Among 8 crystals that contain cadmium, we look for a band gap of 1.10 eV within 0.04 eV, running BLYP calculations in VASP 6.6.1 for one candidate at a time. The crystal structures come from an earlier relaxation with PBE. For every candidate, the mean atomic mass is known in advance. The table lists it.

| candidate | structure | mean atomic mass (u) |
|---|---|---|
| In2CdO4 | spinel | 58.0 |
| Cd2BiPTe6 | P31m | 123.0 |
| Cd2BiAsTe6 | P31m | 127.4 |
| ZnIn4CdO8 | F-43m | 54.6 |
| CaCd2As2 | P-3m1 | 82.9 |
| Cd5Hg3Se4S4 | R3m | 100.5 |
| CdPbTe2 | R-3m | 143.7 |
| CdTe | wurtzite | 120.0 |

Earlier results for crystals that contain cadmium show that those with a higher mean atomic mass mostly have a smaller band gap, and this guides the choice. We start with Cd2BiPTe6, which gives 0.00 eV. The result is too low, so we move to a crystal with a lower mean atomic mass: ZnIn4CdO8, with 54.6 u. It gives 1.12 eV. With this result the crystal matches 1.10 eV, and the search stops after two runs.